### Crystals that contain indium: screening by formation energy

Calculations with PBEsol in VASP 6.6.1 are used to identify, among 11 crystals that contain indium, a crystal with a formation energy of -0.81 eV/atom, within 0.04 eV/atom. Candidates are taken one at a time.

The table below lists the mean nearest-neighbour distance of each candidate as obtained in earlier calculations.

```
candidate           mean nearest-neighbour distance (Å)
InPN2O (Cm)                                        1.72
K3NaAl2In2 (P-4m2)                                 3.25
YAlGaInN4 (Cm)                                     1.98
Sc3Ga2InN6 (C2)                                    2.17
In2NiAu (P2/m)                                     2.66
Li4InAgGe2 (R-3m)                                  2.67
InNi2Ag (P-6m2)                                    2.56
In2CdSe4 (I-42m)                                   2.61
Y2Sc4GaInN8 (Pm)                                   2.25
Ga5InAs5P (P3m1)                                   2.45
Na3InS2 (Pmmm)                                     2.65
```

Among crystals that contain indium, earlier calculations indicate that those with a larger mean nearest-neighbour distance generally also have a higher formation energy, and the selection was made on this basis. InNi2Ag is calculated first and gives 0.08 eV/atom. The result lies above the target, so YAlGaInN4, whose mean nearest-neighbour distance is smaller at 1.98 Å, is calculated next. It yields -0.79 eV/atom. Its value lies within the tolerance, and it is thus the crystal sought.